The aim was to find the biaxial strain in the (110) plane at which the density of KNbO3 (P4mm) reached 4.64 g/cm³, within 0.01 g/cm³. This was answered with PET-OMAD-S+D3(BJ) calculations in UPET 0.3.1. No runs were possible between or beyond the listed settings, which were -1, 0, +1 and +2 %.

The first run, at 0 %, gave 4.76 g/cm³. So far the value had been too high. It is known that stretching a crystal usually lowers its density. On that basis +2 % was chosen next, and it gave 4.64 g/cm³. The value lay within the tolerance, which ended the search.